For Co3RuSi8 (C2/m), the pressure is varied until the lattice parameter b reaches 3.7984 Å within 0.0020 Å. Each run is a PBE calculation in CP2K 2026.2. No values are stored for settings other than 0, 1.5, 3, 4.5 and 6 GPa.

A first calculation at 0 GPa yields 3.8093 Å. It is known that pressure usually shortens the lattice parameters. With the current value too high, the next setting is 1.5 GPa, and it gives 3.7978 Å. That result is close enough to 3.7984 Å, and the search stops after two runs. By interpolation, the setting for exactly 3.7984 Å is about 1.42 GPa.